## Finding the biaxial strain in the (0001) plane that gives MgZnPI (P3m1) a chosen density

The density of MgZnPI (P3m1) is to be brought to 3.570 g/cm³, within 0.006 g/cm³, by choosing the biaxial strain in the (0001) plane. AM05 calculations in SIESTA 5.4.2 are used. Calculations are available only at -0.8, 0, +0.8 and +1.6 %.

The first run is made at 0 %. The result is 3.653 g/cm³. The last result was too high. In general, stretching a crystal usually lowers its density. This led to +1.6 % as the next setting, with a result of 3.573 g/cm³. The result lies within the tolerance. No further runs were needed.